**Finding the pressure that gives La3Mn3Al2C2 (P-4m2) a chosen net spin moment per atom**

Calculations with r2SCAN in VASP 6.6.1 are used to find the pressure at which the net spin moment per atom of La3Mn3Al2C2 (P-4m2) comes to 0.93 μB, within 0.01 μB. Structural relaxation had been done earlier, with PBEsol. Only the settings 0, 4, 8 and 12 GPa are available for runs.

The first run, at 0 GPa, gives 1.00 μB.
The search began at the edge of the available settings, where the result came out too high. This leaves one direction open, and the run with 4 GPa gives 0.93 μB.
This meets the target of 0.93 μB within the tolerance, and no further runs are needed.